Volume per atom of Ta3NbC2 (C2/m) as a function of biaxial strain in the (001) plane

The aim of this series of runs is to find the biaxial strain in the (001) plane at which the volume per atom of Ta3NbC2 (C2/m) reaches 13.63 Å³, within 0.04 Å³. Each run is a MACE-MPA-0 calculation in MACE 0.3.16. Because runs are possible only at -1.5, 0, +1.5 and +3 %, any setting outside this list lies beyond what the data set can address.

At 0 %, the starting point, the calculation yields 13.87 Å³. The result up to here was too high. Given that stretching a crystal usually gives it more volume, the appropriate next setting was −1.5 %, and it gave 13.63 Å³. This meets the target of 13.63 Å³ within the tolerance, and the search stopped after two runs in total.